**MgTi2O4 (spinel): control of the mean nearest-neighbour distance by variation of the pressure**

Runs at different values of the pressure were performed with r2SCAN in VASP in order to bring the mean nearest-neighbour distance of MgTi2O4 (spinel) to 1.969 Å, within 0.002 Å. Runs are possible at 0, 2.5, 5 and 10 GPa only, and no other settings were considered.

Starting at 0 GPa, the calculation yields 1.979 Å. Because pressure usually brings the atoms closer together, and the current value is too high, the search was moved to 2.5 GPa. There, 1.968 Å was obtained. This result meets the target within the tolerance. The search was accordingly concluded, two runs having been made in all. An interpolation between the runs places the exact value of 1.969 Å at about 2.27 GPa.